Among 15 crystals of space group P-3m1, we want one whose Fermi velocity is 7.62 ×10⁵ m/s, within 0.30 ×10⁵ m/s. The Fermi velocity comes from LDA calculations in VASP 6.6.1, one crystal at a time. Earlier calculations give the volume per atom of each candidate. The table lists them.

| candidate | volume per atom (Å³) |
|---|---|
| Hf2CN | 11.598 |
| Pd3Ir | 14.140 |
| LiTiS2 | 14.815 |
| AuPdSn2 | 20.459 |
| TaNbC2 | 11.514 |
| CoAgSb2 | 18.968 |
| TiMoN2 | 9.447 |
| LiFeS2 | 13.334 |
| TaMoC2 | 10.739 |
| Al2Ni | 13.204 |
| ZnPtSi2 | 16.130 |
| LiAuSn2 | 21.078 |
| NiAuSn2 | 18.769 |
| CoPd | 12.340 |
| InCu3 | 13.849 |

For crystals of space group P-3m1, earlier results show that a larger volume per atom mostly goes with a higher Fermi velocity. We use this to pick the next candidate.

The search begins with LiAuSn2, which gives 10.06 ×10⁵ m/s. The result is too high, so we go to a smaller volume per atom. The next candidate is NiAuSn2 (volume per atom 18.769 Å³). We get 7.75 ×10⁵ m/s. The search ends here, after two runs. This is the crystal we looked for.